The aim is to find the share of Al replaced by In at which the density of AlGaO3 (R-3) reaches 5.59 g/cm³ within 0.08 g/cm³. Each run uses PBE in Quantum ESPRESSO. Only the settings 0, 25, 50, 75 and 100 % are available for calculation.

Starting at 75 %, the result is 6.36 g/cm³. Too high a value results. A second run at 25 % is made to find the direction and gives 5.59 g/cm³. The target is met within the tolerance. The search ends with this run.